At which biaxial strain in the (0001) plane does the strain normal to the plane of BaLiAs (P-6m2) come to -0.8 %, within 0.1 %? This is determined with PBEsol in Quantum ESPRESSO. Calculations are available for -2.4, -1.2, +1.2 and +2.4 % only.

The search is started at +1.2 %, which gives -0.4 %.
It is known that a crystal that is stretched in a plane usually gets thinner across it. As the current value is too high, +2.4 % is run next and gives -0.8 %.
With -0.8 % at +2.4 %, the target is reached, and the search is completed after two runs.